The task is to determine the biaxial strain in the (0001) plane that brings the Poisson's ratio of InAlN2 (P3m1) to 0.2978 ± 0.0010, by calculations with PBEsol in Quantum ESPRESSO. Calculations are available only at -1.6, -0.8, 0, +0.8 and +1.6 %.

The search begins at -0.8 %, which gives 0.3041. The value is above the target, but the direction of change is not yet known. At -1.6 %, a second run gives 0.3108. A straight line through the last two runs reaches the target at about -0.05 %. The nearest available setting is 0 %, which gives 0.2974. This meets the tolerance. The search is complete.